The density of B3AsN2 (I-4m2) depends on the strain along [100] under uniaxial stress, and the task is to find the setting at which it equals 4.795 g/cm³ within 0.004 g/cm³. All calculations use PET-MAD-S 1.6+D3(BJ) in UPET. For this question, the available settings are -3, -2, -1 and 0 %. Runs at any setting in between cannot be made.

The first calculation, at -1 %, gives 4.741 g/cm³. So far the value is too low. Since stretching a crystal usually lowers its density, the next setting should lie on the side that corrects this, and -3 % was chosen. It gave 4.797 g/cm³. This is within the tolerance, and the search ends here after two runs. An interpolation between the calculated points suggests that the value of 4.795 g/cm³ itself corresponds to about -2.93 %.